## Searching crystals that contain tantalum for a given maximum atomic spin moment

Which of 14 crystals that contain tantalum has a maximum atomic spin moment of 2.2 μB, within 0.1 μB? This is answered by calculating the maximum atomic spin moment of one candidate at a time, with PBE in VASP. Previous calculations provide the mean nearest-neighbour distance of each candidate. They are summarised in the table below.

| candidate | structure | mean nearest-neighbour distance (Å) |
|---|---|---|
| KTaFeBiO6 | P4mm | 2.0794 |
| Ta2MoSiO8 | P-4m2 | 1.9791 |
| TaNbVMoS8 | Pmmm | 2.3912 |
| Ta2FeO6 | P4_2/mnm | 2.0071 |
| Sr2TiTaSe6 | P4/mmm | 2.7088 |
| TaNbV2O8 | C222 | 1.9904 |
| TaMnMoP3 | R3 | 2.4150 |
| TaCoN2 | P-6m2 | 2.1691 |
| ScTa2FeO8 | Imm2 | 1.9911 |
| BaSrDyTaO6 | F-43m | 2.2273 |
| TiTa8AlC6 | P-6m2 | 2.2932 |
| TiTaAg2 | P4/mmm | 2.8522 |
| Ta2IrRuO8 | Cmmm | 2.0151 |
| TaCo4W | F-43m | 2.4880 |

Among crystals that contain tantalum, earlier results suggest that the maximum atomic spin moment mostly falls as the mean nearest-neighbour distance rises. The search uses this to choose the next candidate.

1. The search starts with TaNbVMoS8, whose maximum atomic spin moment turns out to be 0.9 μB.
2. The last result is too low, so a crystal with a smaller mean nearest-neighbour distance is next: TaCoN2, whose mean nearest-neighbour distance is 2.1691 Å. It gives 2.2 μB.

With 2.2 μB, TaCoN2 reaches the target of 2.2 μB after two runs.